At what biaxial strain in the (100) plane does the mean nearest-neighbour distance of HfTaC2 (P-4m2) reach 2.1069 Å, within 0.0010 Å? Calculations with PBEsol in VASP answer this. Calculations can be run at -2, -1, 0, +1 and +2 % and at no other settings.

The search starts at 0 %. The result there is 2.0957 Å. The value so far is too low. It is known that stretching a crystal usually moves its atoms apart. The next setting is therefore +2 %. It gives 2.1068 Å. +2 % gives 2.1068 Å, which matches 2.1069 Å within the tolerance. The search used two runs.